Among 15 crystals that contain cadmium, a crystal with a shear modulus of 31.53 GPa, within 2.00 GPa, is sought. Each shear modulus comes from a SevenNet-0 calculation in SevenNet, done one candidate after another. Earlier calculations give the volume per atom for each candidate, as listed below.

| candidate | structure | volume per atom (Å³) |
|---|---|---|
| KLaCd2O4 | P4/mmm | 16.838 |
| YInCd2O5 | P6_3/mmc | 15.737 |
| CaMg2ZnCd2O6 | Cm | 14.682 |
| MgZn3Cd2O6 | P31m | 13.815 |
| CsCdF3 | cubic perovskite | 19.063 |
| Cd2SiGeN4 | Pc | 12.866 |
| CdHgTeS | R3m | 31.407 |
| ZnCd3Te2Se2 | P3m1 | 31.329 |
| ScCd | CsCl type | 22.297 |
| Ti2CdSnO6 | R3 | 13.005 |
| MgZnCd2Se4 | R3m | 27.562 |
| Cd2PbTe2Se | Imm2 | 37.541 |
| MgBe8CdCu2 | P-4m2 | 10.334 |
| MnCdS2 | I-42d | 23.949 |
| CdCo2Si | P4/mmm | 12.992 |

Among crystals that contain cadmium, a larger volume per atom has mostly gone with a lower shear modulus in earlier results. The search uses this as a guide.

First, ZnCd3Te2Se2 is calculated, giving 11.25 GPa. Too low. Next comes MnCdS2, whose volume per atom is smaller at 23.949 Å³, and it gives 15.53 GPa. KLaCd2O4 follows, as its volume per atom of 16.838 Å³ is smaller and the last result was too low. The result is 26.97 GPa. Drawing a straight line through the last two results points to a volume per atom of about 14.004 Å³. MgZn3Cd2O6, with 13.815 Å³, is nearest among those left and gives 32.01 GPa. This matches the target of 31.53 GPa within the tolerance, and after four runs the crystal sought has been found.